**Searching among crystals of four elements for a target bulk modulus**

The aim is to find which of 12 crystals of four elements has a bulk modulus of 189 GPa, within 6 GPa. The bulk modulus is calculated for one candidate at a time with r2SCAN+rVV10 in the unnamed code. The volume per atom of each candidate is known from earlier calculations and is listed in the table below.

| candidate | structure | volume per atom (Å³) |
|---|---|---|
| ZnGe2SnO5 | P3m1 | 14.6 |
| Lu3ScAu4Sn4 | P-43m | 23.3 |
| GaIn3Se3S | Pm | 27.3 |
| PbAs2Te2Se2 | R-3m | 27.2 |
| TiSnSeS3 | P3m1 | 22.0 |
| AlGaCu2O4 | P-3m1 | 10.3 |
| AlGaSbAs | R3m | 25.6 |
| ZrWTe2S2 | P-6m2 | 22.6 |
| Si3Ge2SnC6 | P-62m | 15.6 |
| AlGa2In2P5 | I-4m2 | 22.2 |
| YScInN3 | P3m1 | 12.8 |
| ScInGe2S5 | P3m1 | 22.0 |

For crystals of four elements, earlier results show that a larger volume per atom mostly goes with a lower bulk modulus, and the choice of candidates followed this trend. For the first candidate, AlGa2In2P5, the result is 82 GPa. The result is below the target, so we choose a crystal with a smaller volume per atom, namely AlGaCu2O4 (10.3 Å³). It gives 186 GPa. This is within the tolerance, and the search ended after two runs with this crystal.